Finding the pressure that gives Al6AsP5 (P-4m2) a chosen volume per atom

Using GFN1-xTB in tblite, we look for the pressure that brings the volume per atom of Al6AsP5 (P-4m2) to 21.196 Å³, with a tolerance of 0.050 Å³. The available settings are limited to 0, 1, 2, 3 and 4 GPa.

The first run, at 0 GPa, gives 21.470 Å³. Our current value is too high, and pressure lowers the volume per atom. The search therefore moves to 2 GPa, which gives 20.901 Å³. Drawing a straight line through the last two results, we expect the target near 1.0 GPa. We take the closest available setting, 1 GPa, and get 21.174 Å³. The result is close enough to the target, so we are done after three runs.